**The isotropic strain that brings VPbO3 (P4mm) to the wanted pressure**

You want to know what isotropic strain brings the pressure of VPbO3 (P4mm) to 3.3 GPa, give or take 0.1 GPa. I find out with PBEsol in the unnamed plane-wave code. I can run the calculations at -5.7, -1.25, -1.13, +0.19 and +3.8 % and at no other settings.

The first result, at -5.7 %, is 23.2 GPa. At this point the result is too high, and compressing the lattice raises the pressure. That points to -1.13 %, and the run there gives 2.9 GPa. Drawing a straight line through the last two results, I expect the target near -1.22 %. I run the nearest available setting, -1.25 %, and get 3.2 GPa. This meets the target 3.3 GPa within the tolerance, so no further runs are needed.